**Target minimum direct gap in crystals of space group C2/m**

Target: a minimum direct gap of 4.387 eV, within 0.100 eV. Candidates: 10 crystals of space group C2/m. Method: LDA in ABINIT 10.8.3, one candidate at a time. The crystal structures were relaxed with PBE before these calculations. Each candidate's mean atomic mass is already known. It is listed below.

| candidate | mean atomic mass (u) |
|---|---|
| Sr2HfPbO6 | 66 |
| Ga2O3 | 37 |
| TiO2 | 27 |
| ZrTiO4 | 34 |
| K4LiAlF8 | 24 |
| Sc2O3 | 28 |
| Al2O3 | 20 |
| K4LiInF8 | 31 |
| K4LiGaF8 | 28 |
| Li2CoRhO4 | 30 |

Among crystals of space group C2/m, a higher mean atomic mass mostly goes with a smaller minimum direct gap. Earlier results show this, and the search uses it.

First candidate: K4LiInF8. Result: 3.938 eV.

Too low. We pick a candidate with a lower mean atomic mass, Sc2O3 (28 u). The result is 4.319 eV.

The search is complete. This is the crystal it was looking for.